Ni5Pt2IrSi8 (Pm): setting the mean nearest-neighbour distance by biaxial strain in the (001) plane

Goal: find the biaxial strain in the (001) plane at which Ni5Pt2IrSi8 (Pm) has a mean nearest-neighbour distance of 2.2916 Å within 0.0020 Å, using PBEsol calculations in the unnamed code. Sampling is restricted to -2.4, -1.2, 0, +1.2 and +2.4 %, with nothing in between.

Starting at +1.2 % yields 2.3094 Å. The value so far is too high. Since stretching a crystal usually moves its atoms apart, the next run moves to 0 %, which gives 2.3010 Å.

By a linear estimate, the target lies at about -1.3 %. Running at the nearest setting, -1.2 %, yields 2.2913 Å. After three runs, -1.2 % gives 2.2913 Å, which meets the target of 2.2916 Å.

For reference, every run from the steps above is collected here, in order.

\begin{tabular}{lr}
\hline
strain (\%) & mean nearest-neighbour distance (Å) \\
\hline
1.2 & 2.3094 \\
0 & 2.3010 \\
-1.2 & 2.2913 \\
\hline
\end{tabular}